At which strain along [010] under uniaxial stress does the mean nearest-neighbour distance of SiSn (Cm) reach 2.494 Å, within 0.001 Å? Calculations with r2SCAN in VASP 6.6.1 answer this. The available runs use -0.75, 0, +0.75 and +1.5 %, and nothing lies in between.

The search begins at 0 %, which gives 2.492 Å. So far the value is too low. We know that stretching a crystal usually moves its atoms apart. This points to +0.75 % as the next setting, and it yields 2.495 Å. The search ends here, since the result matches 2.494 Å within the tolerance.